For Re (bcc), the pressure depends on volume per atom. The aim is a value of -13.1 GPa, within 0.1 GPa. The calculations are done with r2SCAN in the unnamed code. The settings at which a calculation may be performed are restricted to 14.241, 14.839, 15.082, 15.407 and 15.428 Å³.

Start at 15.428 Å³. The result is -13.3 GPa.

So far the result was too low. It is known that a smaller volume means a higher pressure. That pointed to 15.082 Å³ as the next setting. The run gave -5.9 GPa.

The results at 15.082 Å³ and 15.428 Å³ bracket the target. A run at 15.407 Å³ lies in between. It gives -13.0 GPa.

The target is met within the tolerance. That ends the search after three runs.

Between the runs, the value -13.1 GPa is reached at roughly 15.4140 Å³. This comes from interpolation.